This section searches 9 crystals that contain titanium for one with a Debye temperature of 715.2 K. A deviation of 20.0 K is allowed. Each candidate is calculated separately with PBE in the unnamed plane-wave code. Each candidate has a known mean atomic mass. These values are given below.

```
candidate,mean atomic mass (u)
Ba2TiRuO6 (P4/mmm),52
HfTi4N5 (R-3m),44
ZrTiPb2O6 (P4/mmm),65
MgTiTlAg (F-43m),96
ZrTiPb2O6 (I4mm),65
TiSn3S8 (R-3m),55
ZrTiSi2 (Pmmm),49
TiTaN2 (Imm2),64
KScTi2O6 (Fm-3m),28
```

Earlier results for crystals that contain titanium show a trend. Those with a higher mean atomic mass mostly have a lower Debye temperature. We use this to guide the choice.

The first crystal to be calculated is MgTiTlAg. It gives 241.5 K.

Since the value is too low, the search moves to a lower mean atomic mass. The next candidate is Ba2TiRuO6, with 52 u. It gives 525.8 K.

The result falls short of the target. The next crystal needs a lower mean atomic mass. KScTi2O6 fits this with 28 u. Its result is 726.8 K.

The result lies within the tolerance. This crystal is the answer, found after three runs.